Calculations with PBE in Quantum ESPRESSO were used to determine the thickness of a film with (10-10) faces for which MgAl (R-3m) reaches a work function of 3.936 eV, within 0.007 eV. The available runs are restricted to 3.5, 4.4, 5.3 and 6.2 Å, and intermediate settings were not computed.

A first calculation at 4.4 Å yields 3.906 eV. Since the value is too low and one run cannot tell which way to go, we checked 3.5 Å as well and found 3.759 eV. Moving the wrong way, the result called for a run on the other side, at 5.3 Å, which yields 3.918 eV. The last step helped but did not go far enough, so 6.2 Å, further along, came next and gave 3.936 eV. This lies within the tolerance around the target of 3.936 eV, so the search ends after four runs.